## Finding the biaxial strain in the (11-20) plane that gives Sn3N4 (P6_3/m) a chosen volume per atom

For Sn3N4 (P6_3/m), the biaxial strain in the (11-20) plane is to be found at which the volume per atom comes to 16.83 Å³ ± 0.03 Å³. Each setting is calculated with PBE in VASP. Within this protocol, a run can be made at each of -2, -1, 0, +1 and +2 %, and at no setting outside this list.

At 0 %, the starting point, the calculation gives 17.16 Å³. Because stretching a crystal usually gives it more volume, a result that is too high tells us which side to search next. The protocol takes -2 % and obtains 16.82 Å³. With this the target of 16.83 Å³ is met within the tolerance, and the search is complete.